In this example we ask at which strain along [111] under uniaxial stress the uniaxial stress of Cu2O (Pn-3m) reaches 0.32 GPa, within 0.06 GPa. We answer the question with calculations using PET-MAD-S 1.6 in UPET 0.3.1. It should be kept in mind that runs are possible at -3, -1.5, +1.5 and +3 % and at no other settings.

To begin with, we try +3 %, and the result is 0.60 GPa.

The current value is too high. From physics we expect the following: more stretching needs more tensile stress. Following this, we continue with -1.5 % and obtain -0.28 GPa.

If we draw a straight line through the last two runs, it meets the target at roughly +1.6 %. We therefore take the nearest available setting, +1.5 %, and obtain 0.34 GPa.

The value agrees with the target of 0.32 GPa within the tolerance, which concludes the search after three runs.